Target substitution energy: 1.776 eV, within 0.200 eV. Candidates: 10 tin-doped crystals. Calculated one by one, PBEsol, the unnamed code.

Known from earlier runs: the distance to the site's neighbours of each candidate. See the table.

```
candidate	crystal structure	defect	mean distance to neighbours (Å)
KNa2AsO4	I-42m	Sn-doped, cell of 32 atoms	1.9616
Li3P	P6_3/mmc	Sn-doped, +2% biaxial strain in the (0001) plane, cell of 72 atoms	2.7764
ZnSiSb2	R3m	Sn-doped, cell of 52 atoms	2.8618
Sr2Ti2Sb2OF2	I4/mmm	Sn-doped, cell of 36 atoms	2.8795
Ba3Nb2O8	R-3m	Sn-doped, cell of 26 atoms	1.9535
Ti8Si7Ge	C2/m	Sn-doped, cell of 32 atoms	2.8453
ZnSb	Pbca	Sn-doped, cell of 32 atoms	2.7091
Zr5Si3	P6_3/mcm	Sn-doped, cell of 32 atoms	2.9774
GaInP2	P-4m2	Sn-doped, cell of 32 atoms	2.5409
MoN	P6_3mc	Sn-doped, cell of 32 atoms	2.2976
```

Earlier results on tin-doped crystals: as the distance to the site's neighbours rises, the substitution energy mostly falls. A larger distance to the site's neighbours usually means a lower substitution energy. This guides which candidate to try.

1. Run 1 is Sn-doped ZnSb. Its substitution energy comes out at 0.499 eV.
2. Under target, so smaller distance to the site's neighbours next. Candidate Sn-doped GaInP2, distance to the site's neighbours 2.5409 Å. Result: 1.451 eV.
3. This is below the target, so a crystal with a smaller distance to the site's neighbours is next: Sn-doped MoN, with 2.2976 Å. It gives 4.884 eV.

End of search. Going by the results and the rule used, the distance to the site's neighbours we want is between 2.2976 Å and 2.5409 Å. No candidate left to try is in that window. Nearest so far: Sn-doped GaInP2 (1.451 eV).